Calculations with PBE+D3(BJ) in VASP 6.6.1 serve to establish the biaxial strain in the (010) plane at which Mo2TeSe3 (Pmm2) attains a volume per atom of 20.425 Å³, within 0.040 Å³. The available runs are restricted to the settings -2.25, -1.5, -0.75 and 0 %.

Starting at -2.25 %, the calculation returns 20.164 Å³.

As the current value is too low and stretching a crystal usually gives it more volume, the search moves to -1.5 %. The result there is 20.404 Å³. The value is within the tolerance of the target, so the search stops here, after two runs in total.